# Li3N (P6/mmm): adjusting strain along [0001] under uniaxial stress to reach a required uniaxial stress

We seek the strain along [0001] under uniaxial stress for which the calculated uniaxial stress of Li3N (P6/mmm) equals 1.589 GPa within 0.200 GPa. All runs use r2SCAN in GPAW. Runs can be carried out at -1, -0.5, +0.5 and +1 %, and at no other setting.

The first run, at −0.5 %, gives −0.767 GPa.

The value so far is too low. Since more stretching needs more tensile stress, the next setting is +0.5 %, which gives 0.743 GPa.

From a linear estimate based on the last two runs, the target should be reached at roughly +1.06 %. The nearest available setting is +1 %, so the next run is made there. It gives 1.453 GPa.

This is within the tolerance, so the search ends.